Which of 11 films that contain molybdenum has a density of states near the Fermi level of 0.963 states/eV per atom, within 0.020 states/eV per atom? The density of states near the Fermi level is calculated with PBE in Quantum ESPRESSO 7.5, one candidate at a time. The table below collects the mean nearest-neighbour distance for every candidate, as found in earlier calculations.

| candidate | crystal structure | film | mean nearest-neighbour distance (Å) |
|---|---|---|---|
| W2MoSi5Ge(010) | Cm | 6.9 Å | 2.5511 |
| PtMo(100) | Pmma | 9.0 Å | 2.6726 |
| MoGe2(101) | I4/mmm | 6.2 Å | 2.6495 |
| MoP2(100) | C2/m | 14.9 Å | 2.4110 |
| RuMoN2(11-20) | P6_3/mmc | 5.8 Å | 2.0324 |
| WMo3N2(010) | Imm2 | 8.5 Å | 2.0812 |
| VNi4Mo(100) | C2/m | 4.2 Å | 2.4537 |
| MoN(10-10) | P6_3/mmc | 4.9 Å | 2.0759 |
| TaWMo(010) | Fmm2 | 6.9 Å | 2.7354 |
| Ti3MoN2(100) | Imm2 | 6.3 Å | 2.0098 |
| NiMoSi(110) | half-Heusler | 5.9 Å | 2.3294 |

For films that contain molybdenum, earlier results suggest that mean nearest-neighbour distance and density of states near the Fermi level rise together: a larger mean nearest-neighbour distance usually means a higher density of states near the Fermi level. This is how the candidates are chosen.

First calculated: NiMoSi(110), giving 0.799 states/eV per atom.

Since the value lies below the target, we take W2MoSi5Ge(010), whose mean nearest-neighbour distance is larger at 2.5511 Å. Its result is 0.725 states/eV per atom.

The calculation for W2MoSi5Ge(010) moved away from the target. The mean nearest-neighbour distance does not decide everything, and the search continues from here. Since the value lies below the target, we take TaWMo(010), whose mean nearest-neighbour distance is larger at 2.7354 Å. Its result is 0.983 states/eV per atom.

That matches the target 0.963 states/eV per atom within the tolerance, and the search ends after three runs.